**Finding the pressure at which MgTi2O5 (Cmcm) has the desired lattice parameter a**

Calculations with PBEsol, run in VASP, are used to find the pressure that gives MgTi2O5 (Cmcm) a lattice parameter a of 3.6917 Å within 0.0020 Å. Calculations are possible at 0, 3, 6 and 9 GPa and at no other settings.

Starting at 0 GPa, the result is 3.7281 Å. It is known that pressure usually shortens the lattice parameters. With the current value too high, this points to 3 GPa as the next setting, which gives 3.7145 Å. By a linear estimate from the last two runs, the target lies near 8.0 GPa. The closest available setting, 9 GPa, gives 3.6915 Å. The target is 3.6917 Å, and this result falls within the tolerance. The search ends after three runs.